Search among 13 sheets that contain selenium for a minimum direct gap of 2.03 eV, within 0.04 eV. Each candidate is calculated separately with rev-vdW-DF2, using Quantum ESPRESSO.

For each candidate, the mean nearest-neighbour distance is already available from previous calculations:

\begin{tabular}{lrr}
\hline
candidate & form & mean nearest-neighbour distance (Å) \\
\hline
ZrHfSe3S & single layer & 2.6174 \\
GeSnSe2 & 4 layers & 2.6416 \\
ZrSeS & 4 layers & 2.6071 \\
HfSeS & turned 180°, Se over S & 2.5878 \\
WSe2 & parallel, Se over a hollow & 2.5429 \\
MoTeSe & turned 180°, Te over Mo & 2.6064 \\
PtSe2 & single layer & 2.5209 \\
GeSe & turned 180°, Ge over Ge & 2.5549 \\
InSe & 3 layers & 2.6938 \\
Bi2Se3 & 2 layers & 2.9148 \\
ZnSnSeS & single layer & 2.4926 \\
GaIn5Se4S2 & 2 layers & 2.5737 \\
GeSnSe2S2 & single layer & 2.5365 \\
\hline
\end{tabular}

In earlier results for sheets that contain selenium, the mean nearest-neighbour distance and the minimum direct gap mostly move in opposite directions: a larger mean nearest-neighbour distance, a smaller minimum direct gap. This trend guides the search among the candidates.

The search begins with PtSe2, which gives 1.50 eV. To raise the result, ZnSnSeS is taken next, with a smaller mean nearest-neighbour distance of 2.4926 Å. It gives 2.03 eV. This is the crystal that was looked for. The search took two runs.